This search aims to find the biaxial strain in the (001) plane at which SnO (P4/nmm) attains a density of 5.99 g/cm³, to within 0.01 g/cm³, using PBE+D3(BJ) calculations in CP2K. Because the runs could be performed only at 0, +1.2, +2.4 and +3.6 %, the search for the wanted value is restricted to these settings.

A first calculation at +3.6 % gives 5.91 g/cm³. The value so far was too low. Because stretching a crystal usually lowers its density, the next run used +1.2 %, which gave 6.08 g/cm³. From the last two runs, a linear estimate puts the target at roughly +2.5 %. At +2.4 %, the closest setting available, the result is 5.99 g/cm³. The result falls within the tolerance, which ends the search after three runs.